We want to find, among 12 crystals of space group R3m, one with a band gap of 3.636 eV, give or take 0.100 eV. I calculate the band gap with r2SCAN+rVV10 in VASP for one candidate after the other. I should mention that the geometries were relaxed with PBEsol before these calculations were done. For every candidate the mean atomic mass is already available, as shown in the following table.

```
candidate	mean atomic mass (u)
TaWCN	98
Hg5Te4Se	159
Cs2CdPbBr3Cl3	93
ZrTiPb2O6	65
Ga4InBi3P2	108
MgZnO2	30
Ga5As3P2	64
AlIn3P4	62
AlBN2	16
Ga3BAs4	65
TiTaAl3Ni3	61
RuSnAs2	92
```

In earlier results for crystals of space group R3m, the ones with a higher mean atomic mass were mostly the ones whose band gap was smaller, and that guided the order of the search. Starting with Cs2CdPbBr3Cl3, the result was 2.603 eV. Since the result is below the target, I moved to a lower mean atomic mass and took Ga5As3P2 (64 u), which gave 1.313 eV. Here the rule of thumb failed: Ga5As3P2 moved the result away from the target. Other things besides the mean atomic mass play a part, and the search went on. Since the result is below the target, I moved to a lower mean atomic mass and took AlBN2 (16 u), which gave 3.651 eV. That matches the target of 3.636 eV within the tolerance, so this is the crystal I was looking for. It took three runs to find it.